Problem: at which pressure does the net spin moment per atom of TiTaO4 (Cmmm) reach 0.070 μB, within 0.005 μB? We answer this with calculations using PBEsol in GPAW 26.7.0. Only the settings 0, 2.5, 5, 7.5 and 10 GPa are available for the calculations.

Start with a run at 0 GPa. This gives 0.098 μB. The first setting lies at the end of the range. Its value is too high. So the search continues on the one side that is left, with 2.5 GPa. This gives 0.087 μB. From the last two points, a straight line predicts the target at roughly 6.4 GPa. We choose 7.5 GPa, which is closest. The result is 0.029 μB. The linear estimate is 4.0 GPa. Of the available settings, 5 GPa is nearest. It yields 0.067 μB. This is within the tolerance. The search ends here.